Finding the pressure that gives ZnSiBiP (R3m) a target lattice parameter c

Here we search for the pressure that brings the lattice parameter c of ZnSiBiP (R3m) to 21.0025 Å within 0.0080 Å, using PBE in GPAW. We can only run the calculation at the following settings: 0, 0.5, 1, 1.5 and 2 GPa.

We begin with 0 GPa, which gives 21.0493 Å. So far the result is too high. We know that pressure usually shortens the lattice parameters, and this tells us which side to move to. The next setting is 1 GPa, and it gives 20.9581 Å. A linear estimate from the last two runs puts the target near 0.51 GPa. We run at 0.5 GPa, the closest available setting, and get 21.0014 Å. With this, we are within the tolerance of the target, and no further runs are needed.